Reaching a target transverse strain in SiGe (Pm) by varying the strain along [010] under uniaxial stress

The question addressed by these Tersoff calculations in LAMMPS is at which strain along [010] under uniaxial stress the transverse strain of SiGe (Pm) equals 0.38 %, within a tolerance of 0.04 %. Runs can be performed at -1.6, -0.8, +0.8 and +1.6 %, and at no settings in between.

At +0.8 %, the first calculation gives a value of −0.18 %. At this point the result is too low. It is known that a crystal that is stretched in one direction usually shrinks across it. This points the search toward −1.6 %, where the value is 0.37 %. This meets the target of 0.38 % within the tolerance, so the search stops after two runs.